## Search over pressure for a target product of resistivity and mean free path of Sn (I4_1/amd)

The question addressed is at which pressure the product of resistivity and mean free path of Sn (I4_1/amd) reaches 7.979 ×10⁻¹⁶ Ω m², within 0.020 ×10⁻¹⁶ Ω m². This is answered by PBEsol calculations in the unnamed code. The runs are limited to 0, 2, 4, 6 and 8 GPa, and no other settings can be calculated.

A first run was made at 0 GPa, giving 8.215 ×10⁻¹⁶ Ω m².

The first run was made at an end of the available range, and the value obtained was too high. Only settings on one side therefore remain, and 2 GPa is used next. A value of 8.067 ×10⁻¹⁶ Ω m² is obtained.

The linear estimate based on the last two runs is about 3.2 GPa. Since 4 GPa is the nearest available setting, it was chosen, giving 7.978 ×10⁻¹⁶ Ω m².

As the target is reached within the tolerance, the search is stopped. Three runs were made in all.